Finding the pressure that gives InNi2 (P6_3/mmc) a chosen mean nearest-neighbour distance

Our goal: tune the pressure until the mean nearest-neighbour distance of InNi2 (P6_3/mmc) comes to 2.512 Å, to within 0.002 Å. Each run is a PET-OMat-S calculation done in UPET. The list of possible settings is short: 0, 1.5, 3, 4.5 and 6 GPa. Nothing outside that list can be run.

The first run is at 0 GPa, and it gives 2.530 Å.

The value so far is too high. We know that pressure usually brings the atoms closer together, so the next setting should be on the side this points to. That is 3 GPa, and it gives 2.512 Å. This result is close enough to the target of 2.512 Å, which ends the search.